For Zn2CdHgTe4 (Cm), the biaxial strain in the (001) plane is varied until the minimum direct gap is within 0.01 eV of 0.19 eV. The runs use optB86b-vdW in VASP. Geometries come from a prior relaxation with r2SCAN. Results can be obtained for -1, -0.5, 0, +0.5 and +1 %, and for no setting in between or beyond.

Starting at 0 %, the result is 0.27 eV.
Since the result is too high and the direction of change is unknown from one point, a run at +1 % is added. It yields 0.19 eV.
This is within the tolerance, and the search ends here.